Zn3SO2 (Imm2): finding the pressure that gives the wanted lattice parameter c

At which pressure does the lattice parameter c of Zn3SO2 (Imm2) reach 4.705 Å, within 0.010 Å? I answered this with PBE calculations in GPAW 26.7.0. I have 0, 3, 6 and 12 GPa to choose from when setting up runs, and nothing in between.

First run: 0 GPa, result 4.822 Å. The result so far is too high. Since pressure usually shortens the lattice parameters, I moved to 3 GPa, which gives 4.764 Å.

By a straight line through the two latest results the target lies at about 6.1 GPa. At 6 GPa, the closest available, I get 4.708 Å. The target of 4.705 Å is met within the tolerance, and the search stops.